This search looked for a mean nearest-neighbour distance of 2.8115 Å, within 0.0400 Å, among 11 crystals of three elements. The mean nearest-neighbour distance was computed candidate by candidate with WC in SIESTA.

The candidates and their known mean atomic masses are listed below.

```
candidate          mean atomic mass (u)
Na3I2Br (P-3m1)                   67.11
LiCu7O4 (P2/m)                    42.98
ScInN2 (R3m)                      46.95
Ag2AuPd3 (Amm2)                  122.00
SiGeO4 (I4_1md)                   27.45
Ta3VO10 (Amm2)                    53.84
Zr2InC (P6_3/mmc)                 77.32
VCu3S4 (P-43m)                    46.23
Mg3ZnTe4 (P-43m)                  81.09
Zr3HfN4 (P4/mmm)                  63.52
TaNb3P4 (Pmm2)                    72.95
```

The search drew on earlier results for crystals of three elements, in which a higher mean atomic mass mostly coincided with a larger mean nearest-neighbour distance.

The first candidate was TaNb3P4, with a calculated mean nearest-neighbour distance of 2.5251 Å. The result lay below the target. The next candidate, Mg3ZnTe4, had a higher mean atomic mass (81.09 u) and gave 2.7008 Å. Too low. A higher mean atomic mass was sought, and Ag2AuPd3, at 122.00 u, gave 2.7900 Å. It matched 2.8115 Å within the tolerance, which identified it as the crystal looked for. The search took three runs.